Finding the share of Si replaced by Sn that gives SiO2 (rutile) the wanted electronic permittivity

We look for the share of Si replaced by Sn that gives SiO2 (rutile) an electronic permittivity of 3.59, within 0.05. Each run is a PBEsol calculation in VASP 6.6.1. Pick the setting from this list: 0, 25, 50 and 75 %. Other values cannot be run.

The search starts at 0 %, with a result of 3.47.

The first setting was at the edge of the range. Its result is too low. The remaining settings all lie on one side of it. Next comes 25 %, which gives 3.73.

The closest result is 3.47, from 0 %. It is still outside the tolerance. The target 3.59 lies between the results for the neighbours 0 % and 25 %. A straight line between these results crosses the target at about 12 %.